Which biaxial strain in the (11-20) plane gives Ti6ZnSn (P-6m2) a volume per atom of 17.343 Å³, within 0.020 Å³? Runs with PBE in SIESTA settle this. The runs are restricted to -1, -0.5, 0, +0.5 and +1 %, and no other settings are available.

The first run, at 0 %, gives 17.256 Å³. The current result is too low. Given that stretching a crystal usually gives it more volume, +0.5 % is the sensible next choice, and it yields 17.350 Å³. This is within the tolerance of the target, so the search ends here. Interpolation between the runs puts the exact value of 17.343 Å³ at about +0.463 %.